**The mean nearest-neighbour distance of crystals of space group P2_1/c: a search for a target value**

The task is to find a crystal with a mean nearest-neighbour distance of 2.107 Å among 12 crystals of space group P2_1/c. A result within 0.030 Å counts. We run SevenNet-0+D3(BJ) in SevenNet, one candidate at a time. The mean atomic mass needs no new calculation. Here are the known values for all candidates.

| candidate | mean atomic mass (u) |
|---|---|
| HfTiPb2O6 | 74 |
| BaLa2ZrO6 | 60 |
| La2ZrPbO6 | 67 |
| CaLa2ZrO6 | 51 |
| SrLa2ZrO6 | 55 |
| NaCO2 | 17 |
| Ba2Bi2O5 | 86 |
| C5Br4 | 42 |
| H4C5 | 7 |
| As2S3 | 49 |
| YScAl2O6 | 28 |
| TaNO | 70 |

For crystals of space group P2_1/c, past results show a trend. When the mean atomic mass is higher, the mean nearest-neighbour distance is mostly larger as well. We let this guide the search.

1. We start with H4C5. The result is 1.126 Å.
2. To bring the value up, the next candidate has a higher mean atomic mass: TaNO (70 u). The result is 2.023 Å.
3. A linear estimate gives a mean atomic mass of about 76 u. We choose HfTiPb2O6, whose mean atomic mass of 74 u is the closest remaining. The calculation gives 2.121 Å.

This crystal is the one we were looking for.